The mean nearest-neighbour distance of MnFe3CoNi3 (Pmm2) is to be brought to 2.366 Å, within 0.001 Å, by choosing the pressure. Calculations use PBEsol in the unnamed code. Only the settings 0, 3, 6 and 9 GPa are available for calculation.

Run 1 is at 6 GPa and gives 2.375 Å.

The last result was too high. The relevant physical fact is that pressure usually brings the atoms closer together. Accordingly, 9 GPa was chosen next. This run gave 2.366 Å.

This result matches the target of 2.366 Å within the tolerance. The search ends here, after two runs.